Task: find the pressure that gave CoRuSi2 (P4/mmm) a Fermi velocity of 4.02 ×10⁵ m/s, to within 0.01 ×10⁵ m/s. The calculations were done with PBE in Elk. We took the crystal structures as previously relaxed with PBEsol. Calculations were limited to the settings 0, 3, 6, 9 and 12 GPa.

At 0 GPa, the first calculation gave 3.92 ×10⁵ m/s. With the first run at the end of the available range and its result too low, every remaining candidate lay on one side. We took 3 GPa next and obtained 3.94 ×10⁵ m/s. From the last two runs, a linear estimate put the target at about 15.0 GPa. The nearest setting we could use was 12 GPa. It gave 4.03 ×10⁵ m/s. The value was within the tolerance of the target, which ended the search.